## The biaxial strain in the (0001) plane that gives TaSiC2 (P3m1) a chosen density

The task is to find a biaxial strain in the (0001) plane for TaSiC2 (P3m1). At that biaxial strain in the (0001) plane, the density should be 7.833 g/cm³, within 0.008 g/cm³. Calculations with PET-OMAD-S in UPET answer this. The settings at which a calculation may be performed are restricted to 0, +0.5, +1 and +1.5 %.

The first result is 7.886 g/cm³. It comes from the run at +0.5 %.

So far the result was too high. It is known that stretching a crystal usually lowers its density. That pointed to +1 % as the next setting. The run gave 7.833 g/cm³.

This result is within the tolerance. In total the search used two runs.